Using CP2K 2026.2 and LDA, the ionisation energy is calculated for candidates from a set of 9 sheets that contain cadmium, one at a time, until a value within 0.07 eV of 7.40 eV is found.

For each candidate, the band gap from earlier calculations is as follows.

```
candidate                   form  band gap (eV)
CdF2                single layer          3.675
CdMoSeO6            single layer          3.119
ZnCdBr4             single layer          3.404
CdBiClO2            single layer          3.097
CdI2                    2 layers          2.255
CdCl2                   2 layers          3.552
CdBr2       parallel, Br over Br          3.056
ZnCdBr2Cl2          single layer          3.505
MgCdCl4                 2 layers          3.995
```

Earlier results for sheets that contain cadmium show that those with a larger band gap mostly have a higher ionisation energy. This guides the choice of candidates. The search begins with ZnCdBr4, which gives 7.26 eV. The value is too low. CdCl2, with its larger band gap of 3.552 eV, is calculated next and yields 8.11 eV. Linear estimate: target at band gap ≈ 3.428 eV. Nearest remaining candidate: ZnCdBr2Cl2, band gap 3.505 eV. Result: 7.39 eV. The search is complete: the crystal sought has been identified after three runs.